**Picking a candidate from crystals that contain rhodium by maximum zone-centre phonon frequency without LO shift**

Which of these 10 crystals that contain rhodium has a maximum zone-centre phonon frequency without LO shift of 212 cm⁻¹, to within 7 cm⁻¹? We find out by calculating candidates one after another with PET-MAD-S 1.6 in UPET. We already have the mean nearest-neighbour distance of every candidate from earlier calculations. The table sums it up.

| candidate | structure | mean nearest-neighbour distance (Å) |
|---|---|---|
| TaRh3 | Cu3Au type | 2.735 |
| LaRhSi3 | I4mm | 2.528 |
| RhRu3 | Cu3Au type | 2.677 |
| Rb2LiRhF6 | P-3m1 | 2.182 |
| LiIn2Rh | Heusler | 2.796 |
| PtRh3 | Cu3Au type | 2.714 |
| TiAl2Rh | P-6m2 | 2.615 |
| RhRu | P-3m1 | 2.640 |
| Al2PtRh | P4/mmm | 2.613 |
| SrRh2 | cubic Laves | 2.874 |

For crystals that contain rhodium, earlier results point to a trend: as the mean nearest-neighbour distance goes up, the maximum zone-centre phonon frequency without LO shift mostly goes down. So a larger mean nearest-neighbour distance suggests a lower maximum zone-centre phonon frequency without LO shift, and we pick accordingly.

Our first run is on TiAl2Rh, which gives 350 cm⁻¹. Above target, so on to SrRh2, where the mean nearest-neighbour distance is larger (2.874 Å). It gives 210 cm⁻¹. This crystal fits the requirement, which wraps up the search after two runs.